The biaxial strain in the (001) plane giving a volume per atom of 12.295 Å³ ± 0.040 Å³ for Si2N2O (Cmc2_1) is sought. Runs are made with PBEsol in VASP. The available settings are limited to 0, +1, +2 and +3 %.

Starting at +1 %, a value of 12.204 Å³ is found.

Result so far: too low. It is known that stretching a crystal usually gives it more volume. Accordingly, +2 % was run next and gave 12.400 Å³. Neither +1 % nor +2 % gives a result within the tolerance, although the target of 12.295 Å³ lies between their results and no setting exists between the two. Closest result: 12.204 Å³, for +1 %. The target would be reached at about +1.5 % on a straight line between the two results.